Matching a wanted substitution energy across tin-doped crystals

Calculations with PET-OMat-S in UPET 0.3.1, one candidate at a time, look for a substitution energy of 0.9 eV within 0.2 eV among 11 tin-doped crystals.

Known distances to the site's neighbours of the candidates, taken from earlier calculations, are listed below.

| candidate | crystal structure | defect | mean distance to neighbours (Å) |
|---|---|---|---|
| NaAlSi | Cmme | Sn-doped, −1% biaxial strain in the (110) plane, cell of 24 atoms | 2.79 |
| Ta2O5 | Cmmm | Sn-doped, cell of 28 atoms | 2.07 |
| ScGaIn2O6 | R3 | Sn-doped, cell of 40 atoms | 2.11 |
| AlGa4As5 | R3m | Sn-doped, cell of 40 atoms | 2.64 |
| AlGa2PN2 | Cm | Sn-doped, cell of 36 atoms | 2.62 |
| Ga7Sb6As | R3m | Sn-doped, cell of 42 atoms | 2.64 |
| NbN | WC type | Sn-doped, cell of 36 atoms | 2.39 |
| YIr2Si2 | I4/mmm | Sn-doped, cell of 25 atoms | 2.61 |
| Ga3SbAs2 | P3m1 | Sn-doped, cell of 24 atoms | 2.62 |
| InSb | Cmcm | Sn-doped, cell of 24 atoms | 3.14 |
| Cu3PSe4 | Pmn2_1 | Sn-doped, cell of 32 atoms | 2.57 |

Among tin-doped crystals, those with a larger distance to the site's neighbours have mostly had a lower substitution energy in earlier results, which guides the search.

First candidate: Sn-doped InSb, 0.1 eV. Below the target, so a smaller distance to the site's neighbours is tried next. Sn-doped NaAlSi, at 2.79 Å, gives 0.1 eV. Since the result falls short, the next pick has a smaller distance to the site's neighbours: Sn-doped AlGa4As5 at 2.64 Å, yielding 0.9 eV. Close enough to 0.9 eV, so this is the crystal sought.